Using r2SCAN+rVV10 in the unnamed plane-wave code, we look for the biaxial strain in the plane normal to [001] that brings the volume per atom of SnSe2 (2H-MoS2 type) to 24.80 Å³, within 0.03 Å³. Keep in mind that the settings are fixed in advance. Only -4.92, -1.24, -0.92, 0 and +3.68 % can be used.

As a starting point, we take 0 %. The result is 25.01 Å³. We know that stretching a crystal usually gives it more volume. With the current value too high, this points to -1.24 % as the next setting, which gives 24.73 Å³. A straight line through the last two runs reaches the target at about -0.93 %. The nearest available setting is -0.92 %, which gives 24.80 Å³. That is close enough to 24.80 Å³, and no further runs are needed.